## Screening crystals of space group R-3m for a target minimum direct gap

Among 11 crystals of space group R-3m, one with a minimum direct gap of 4.3 eV, within 0.1 eV, is sought. Calculations with r2SCAN in VASP are run one candidate at a time.

For each candidate, the known mean atomic mass is shown in the table.

```
candidate   mean atomic mass (u)
CaC2                       21.37
YSc4N5                     33.88
NaPt2S3                    84.89
RbTlO2                     80.46
AlCuS2                     38.66
GaAuS2                     82.70
Sc3AlCd2O8                 36.76
Mg2NCl                     24.52
LiInSe2                    69.93
Al4InN5                    29.28
BaTiF6                     37.40
```

For crystals of space group R-3m, earlier results link the mean atomic mass and the minimum direct gap. A higher mean atomic mass mostly means a smaller minimum direct gap. The choice of candidates follows this rule.

The search begins with GaAuS2. Its minimum direct gap is 1.8 eV. The result is below the target. The next choice is Sc3AlCd2O8, with a lower mean atomic mass of 36.76 u. It gives 3.1 eV. Since the value is too low, we move to a lower mean atomic mass. The candidate is CaC2 (21.37 u), which gives 4.3 eV. This is the crystal we were looking for. No more candidates are needed.